Runs with PET-MAD-S 1.6 in UPET 0.3.1 are used to find the strain along [001] under uniaxial stress at which ZnIn4CdSe8 (C2) has a uniaxial stress of 0.22 GPa, to within 0.05 GPa. Calculations are available only at the following settings: -1, -0.5, +0.5 and +1 %.

Starting at -1 %, the result is -0.45 GPa. Because more stretching needs more tensile stress, a value that is too low points the search towards +0.5 %, where the result is 0.25 GPa. As this falls within the tolerance, the search is complete.